**Which of the crystals of space group R-3 meets a set longitudinal speed of sound**

We search 10 crystals of space group R-3 for one with a longitudinal speed of sound of 5.970 km/s, within 0.100 km/s, computing candidates one by one with SevenNet-l3i5 in SevenNet.

Each candidate's mean atomic mass is known beforehand and given below.

| candidate | mean atomic mass (u) |
|---|---|
| Al3GaO6 | 24.7 |
| Al3GaS6 | 34.3 |
| SnPbBi2O6 | 84.0 |
| Mg6TeSO12 | 24.9 |
| Li2NbBiO6 | 41.2 |
| Li16Sb2N8O | 17.9 |
| WSe3O12 | 38.3 |
| Al3GaSe6 | 62.4 |
| LiNbS3 | 39.2 |
| NiPt3As8 | 103.6 |

The choice is guided by earlier results for crystals of space group R-3: where the mean atomic mass is higher, the longitudinal speed of sound is mostly lower.

First up is Al3GaS6: 6.129 km/s. Too high. Moving to a higher mean atomic mass, we try WSe3O12 (38.3 u) and get 6.426 km/s. Contrary to the rule of thumb, WSe3O12 moved further from the target. Mean atomic mass alone does not decide the outcome, and we carry on. With the result too high, we turn to Li2NbBiO6, which has a higher mean atomic mass (41.2 u). Result: 5.958 km/s. This crystal is the one sought, so the search ends after three runs.